The question considered here is which of 9 crystals that contain cadmium reaches a band gap of 1.08 eV to within 0.08 eV. Calculations in VASP 6.6.1 with r2SCAN address it, candidate by candidate. Prior to these calculations, the crystal structures were relaxed with PBE. The following table lists the known mean atomic mass of each candidate.

```
candidate    structure  mean atomic mass (u)
MgCd4O5            R3m                    55
Lu6CdAu           Pm-3                   170
Cd2Co3Ni3C2       P4mm                    60
Cd3SeS2           P3m1                    80
Cd2SeSO8            Pm                    39
Zn3CdS4           Amm2                    55
Cd8Ni3Ir3         C2/m                   118
Cr2CdSe4        spinel                    76
TlCdAg2           Pmm2                   133
```

As earlier results for crystals that contain cadmium show, those with a higher mean atomic mass mostly have a smaller band gap, and this relationship informs the order in which candidates are examined.

1. The search begins with Zn3CdS4, for which the calculation gives 2.09 eV.
2. Since the result exceeds the target, the next candidate is chosen with a higher mean atomic mass. This is Cd3SeS2, with a mean atomic mass of 80 u, and its calculation yields 1.12 eV.

This crystal is therefore the one that was sought, and the search ends after two runs.